### Exercise: screening point defects in crystals that contain bromine by maximum gap near the Fermi level

Problem: among 14 point defects in crystals that contain bromine, find one with a maximum gap near the Fermi level within 0.200 eV of 2.120 eV. Method: r2SCAN, in VASP, calculating one candidate after another. We start from known values. The distance to the site's neighbours of each candidate has been calculated before, and the table shows the results.

| candidate | crystal structure | defect | mean distance to neighbours (Å) |
|---|---|---|---|
| Mg2VBr6 | P-31m | 16.7% Se | 2.551 |
| Cs2PtBr6 | Fm-3m | V-doped, cell of 36 atoms | 2.495 |
| Rb2SnBr6 | Fm-3m | Ba-doped, cell of 36 atoms | 3.653 |
| Sr2BrN | R-3m | C-doped, cell of 28 atoms | 2.725 |
| LaBr2Cl | Pm | 25% Ca | 3.081 |
| Na6BrClO2 | Fm-3m | Se-doped, cell of 40 atoms | 3.099 |
| BiSb3Br4O4 | – | Si-doped, sheet, cell of 24 atoms | 1.711 |
| Na5BrCl4 | R-3m | Li-doped, cell of 30 atoms | 2.748 |
| BaBr2 | Pnma | I-doped, cell of 24 atoms | 3.558 |
| PbSbS2Br | C2/m | P-doped, cell of 30 atoms | 2.755 |
| Rb2TeBr6 | Fm-3m | K-doped, cell of 36 atoms | 3.817 |
| CuBr | zinc blende | S-doped, cell of 32 atoms | 2.162 |
| MnSbS2Br | C2/m | 16.7% Cr | 2.616 |
| Cs3BrCl2 | P-3m1 | O-doped, cell of 24 atoms | 3.310 |

Among point defects in crystals that contain bromine, a larger distance to the site's neighbours mostly goes with a larger maximum gap near the Fermi level, according to earlier results. This helps us choose the next candidate.

Our first choice is Si-doped BiSb3Br4O4, which gives 1.748 eV. Too low. We therefore choose S-doped CuBr, whose distance to the site's neighbours is larger (2.162 Å), and find 1.004 eV. The result for S-doped CuBr moved away from the target, against the rule of thumb. So the distance to the site's neighbours is not all that counts, and we continue. Since the value is too low, we look for a larger distance to the site's neighbours. MnSbS2Br with 16.7% Cr, at 2.616 Å, gives 0.599 eV. This goes against our rule of thumb: MnSbS2Br with 16.7% Cr lies further from the target. Clearly the distance to the site's neighbours does not decide everything, and the search goes on. Since the value is too low, we look for a larger distance to the site's neighbours. O-doped Cs3BrCl2, at 3.310 Å, gives 2.097 eV. The result fits the target of 2.120 eV, so this is the crystal we wanted. In all, the search took four runs.